## Setting the mean nearest-neighbour distance of BaSrHf2O6 (P4/mmm) by adjustment of pressure

Calculations with SevenNet-0 in SevenNet 0.13.0 are used to find the pressure that brings the mean nearest-neighbour distance of BaSrHf2O6 (P4/mmm) to 2.212 Å within 0.002 Å. Only the following settings can be evaluated: 0, 3, 6 and 9 GPa.

The first run, at 0 GPa, gives 2.249 Å. The value so far is too high. Since pressure usually brings the atoms closer together, the next run uses 6 GPa, which gives 2.223 Å. Drawing a straight line through the two most recent results gives an estimate of about 8.5 GPa. At 9 GPa, the nearest setting available, the value is 2.212 Å. This meets the tolerance, and the search is complete after three runs.